## AlOs (CsCl type): setting the Young's modulus by varying the share of Os replaced by Ru

For AlOs (CsCl type), the share of Os replaced by Ru is sought at which the Young's modulus comes to 319 GPa (within 2 GPa). Calculations with PBEsol in VASP 6.6.1 were used for this. The available settings are limited to 0, 25, 50, 75 and 100 %.

Starting at 50 %, the result is 310 GPa. Because the value lies below the target and the direction is unknown after one run, a run at 25 % followed. It gives 318 GPa. The target of 319 GPa is thus met within tolerance, and the search stops here.